This search looks for the biaxial strain in the (010) plane at which the volume per atom of NiGe (Pnma) hits 13.671 Å³ to within 0.008 Å³, using MACE-MPA-0 as implemented in MACE 0.3.16. Only -0.8, 0, +0.8 and +1.6 % are available as settings for a run.

We start at 0 % and get 13.716 Å³. Our last value was too high, and since stretching a crystal usually gives it more volume, we know where to look next. The run at −0.8 % gives 13.667 Å³. That is within the tolerance, so the search ends here.